**TiCoF6 (Fm-3m): reaching a target volume per atom by varying the biaxial strain in the (001) plane**

This search concerns TiCoF6 (Fm-3m). We want its volume per atom to come to 13.50 Å³, within 0.05 Å³, by choosing the biaxial strain in the (001) plane. Each setting is calculated with r2SCAN in the unnamed code. Settings in between cannot be run. The allowed settings are -4.5, -3, -1.5 and 0 %.

At 0 %, the first run gives 14.45 Å³. The last result was too high. The next step follows from the fact that stretching a crystal usually gives it more volume. We therefore try -3 %. The run gives 13.86 Å³. A linear estimate from the last two runs points to about -4.8 %. We take the nearest setting, -4.5 %. The result is 13.50 Å³. The tolerance is met. The search took three runs in total.